Among 13 crystals of space group R-3m, a crystal is sought whose volume per atom lies within 0.60 Å³ of 10.46 Å³. The volume per atom is obtained candidate by candidate from rev-vdW-DF2 calculations in CP2K. The table below gives the known mean atomic mass for every candidate.

```
candidate  mean atomic mass (u)
NaAg4Sb2                   99.7
Ti2V2WC5                   44.2
YZrN2                      52.0
Zr2Nb2CN3                  52.8
GaIn3N4                    58.8
CdI2                      122.1
LuTlS2                    110.9
LiTiO2                     21.7
TiTa                      114.4
SnS2                       60.9
Ti2PN                      35.2
CoPdO2                     49.3
TaNbC2                     74.5
```

Within crystals of space group R-3m, earlier results suggest that the volume per atom is mostly larger where the mean atomic mass is higher. The candidates are chosen with this in mind.

The search started from GaIn3N4, for which the calculated volume per atom is 12.27 Å³. As the value is too high, the search moved to a lower mean atomic mass, taking YZrN2 (52.0 u). The outcome was 13.10 Å³. The result for YZrN2 did not follow the rule of thumb and moved away from the target. The mean atomic mass is therefore not the sole determinant, and the search continues. Because the result is too high, a candidate with a lower mean atomic mass followed, namely Ti2V2WC5 with 44.2 u. The calculated value is 9.67 Å³. The last two results, taken on a straight line, point to a mean atomic mass of approximately 46.0 u. This is best matched among the remaining crystals by CoPdO2, with 49.3 u. The result was 10.43 Å³. This identifies the crystal sought, and no further candidates need to be examined.